At which strain along [0001] under uniaxial stress does KNbO3 (R3m) have a band gap of 3.81 eV? We accept a deviation of 0.02 eV. The calculations use G0W0@PBE in VASP 6.6.1. Structure relaxation was a separate step. It used another method, PBE. You can run the calculation at -2, -1, 0, +1 and +2 %, but at no other setting.

First we calculate at -2 %. This gives 3.68 eV. The first setting was at the edge of the range. Its result is too low. The remaining settings all lie on one side of it. Next comes 0 %, which gives 3.85 eV.

Between -2 % and 0 % the target must be crossed. So the next run is at -1 %. This gives 3.76 eV. Settings -1 % and 0 % sit next to each other. The target 3.81 eV falls between their results. Neither is close enough. The nearer one is 0 %, with 3.85 eV. Drawing a line between them, we reach the target at about -0.4 %.